## Search for a specified bulk modulus in crystals of space group P4/mmm

The aim is to find, among 10 crystals of space group P4/mmm, one whose bulk modulus equals 160.8 GPa within 7.0 GPa. Candidates are calculated one at a time with PBE, using VASP 6.6.1. Earlier calculations provide the volume per atom of each candidate, listed as follows.

| candidate | volume per atom (Å³) |
|---|---|
| LiCd | 18.4 |
| RbKIBr | 45.3 |
| BaSr2PbO | 30.4 |
| BaSrHf2O6 | 14.5 |
| GaPb2SbO6 | 13.0 |
| TaNi2Ru | 13.2 |
| HfAlC2 | 11.5 |
| NaInO | 17.5 |
| Na2CaIN | 23.4 |
| TaNb | 18.5 |

Among crystals of space group P4/mmm, a larger volume per atom mostly goes with a lower bulk modulus, according to earlier results. The search uses this trend.

For TaNi2Ru, the first candidate, the bulk modulus comes out as 237.1 GPa. This is above the target, so a crystal with a larger volume per atom is next: Na2CaIN, with 23.4 Å³. It gives 32.2 GPa. From the last two results, a linear estimate suggests a volume per atom of about 17.0 Å³. Among the remaining crystals, NaInO (17.5 Å³) is closest, and its value is 44.1 GPa. Since the result falls short of the target, the next candidate has a smaller volume per atom. This is BaSrHf2O6 (14.5 Å³), which gives 160.8 GPa. This crystal is therefore the one sought, found after four runs.